Which of 11 crystals with the rock-salt structure has a maximum zone-centre phonon frequency without LO shift of 277.64 cm⁻¹, to within 20.00 cm⁻¹, is determined by calculating one candidate after another with PBEsol in Quantum ESPRESSO. Earlier calculations provide the bulk modulus of every candidate, as summarised in the table below.

```
candidate	bulk modulus (GPa)
InAs	73
RbI	11
TiAs	129
LaSe	78
VN	346
TaN	361
NbN	336
TiC	269
SrO	94
NiH	226
InSe	60
```

Earlier results for crystals with the rock-salt structure show that those with a higher bulk modulus mostly have a higher maximum zone-centre phonon frequency without LO shift. This was used to guide the choice of candidates.

For NbN, the first candidate, the maximum zone-centre phonon frequency without LO shift is calculated to be 408.75 cm⁻¹. With the result above the target, TiC is selected next for its lower bulk modulus of 269 GPa. This yields 542.02 cm⁻¹. Against the expected tendency, TiC gives a value further from the target, so the bulk modulus cannot be the sole criterion. Further calculations are performed. A crystal with a lower bulk modulus is required because the result lies above the target. InAs, with a bulk modulus of 73 GPa, is calculated next and gives 123.44 cm⁻¹. Based on a straight line through the last two values, the target lies at a bulk modulus of approximately 145 GPa. The closest candidate not yet calculated is TiAs, at 129 GPa, and its result is 278.25 cm⁻¹. This crystal is thus the one sought, and no further candidates were calculated. In total, four runs were made.